## Control of the volume per atom of CoCu2Pd3Sn6 (P-3m1) by way of the strain along [0001] under uniaxial stress

This search looks for the strain along [0001] under uniaxial stress at which the volume per atom of CoCu2Pd3Sn6 (P-3m1) equals 18.61 Å³, with a tolerance of 0.01 Å³. The calculations are done with PBEsol in the unnamed plane-wave code. Results can be obtained at -3, -2, -1 and 0 %, but not at intermediate settings.

A first calculation at 0 % yields 18.66 Å³. The value so far is too high. Since stretching a crystal usually gives it more volume, the next setting is -2 %. It gives 18.54 Å³. The last two runs, joined by a straight line, meet the target near -0.8 %. Of the available settings, -1 % is closest. It gives 18.61 Å³. This meets the tolerance. The search is complete.

All runs are collected in the following table, in chronological order.

```
strain (%)  volume per atom (Å³)
0                          18.66
-2                         18.54
-1                         18.61
```